Goal: among 9 crystals that contain gallium, find one whose effective hole mass is 0.13 mₑ within 0.02 mₑ. Method: r2SCAN calculations in VASP 6.6.1, one candidate after another.

Before choosing, we collect what is already known. Earlier calculations provide the minimum direct gap for each candidate:

```
candidate           minimum direct gap (eV)
NbGaO4 (I-4m2)                         2.50
Ga3InP4 (I-42m)                        1.79
AlGa3In2As6 (Cm)                       0.69
GaAs (zinc blende)                     0.94
Ga4SbAs3 (Pmm2)                        0.44
Al6GaAs6N (Cm)                         1.10
AlGa2N3 (Immm)                         2.04
Y3Sc2GaN6 (P2/m)                       0.81
GaN (rock salt)                        3.34
```

Earlier results for crystals that contain gallium show that those with a larger minimum direct gap mostly have a larger effective hole mass. This rule guides the choice of the next candidate.

We start with AlGa2N3, which gives 0.59 mₑ. This is too high, so the next candidate should have a smaller minimum direct gap. We take Y3Sc2GaN6, whose minimum direct gap is 0.81 eV. It gives 0.43 mₑ. Too high. Following the rule of thumb, we pick Ga4SbAs3, with a smaller minimum direct gap of 0.44 eV. The result is 0.09 mₑ. Linear estimate: a minimum direct gap of about 0.48 eV. Nearest candidate left: AlGa3In2As6, with 0.69 eV. Result: 0.14 mₑ. No further crystals need to be checked, because this result is within the tolerance. This crystal is the one that was looked for.